We used Quantum ESPRESSO with PBE+D3(BJ) to work out which pressure gave SnSbF (P-6m2) a lattice parameter a of 4.550 Å, allowing 0.007 Å either way. Only the settings 0, 2, 4 and 8 GPa are admissible for the calculations.

Our first try was at 2 GPa, which came out at 4.506 Å. Since pressure usually shortens the lattice parameters, and our value was too low, we went to 0 GPa next. It came out at 4.547 Å. This was close enough to 4.550 Å, so no further runs were needed.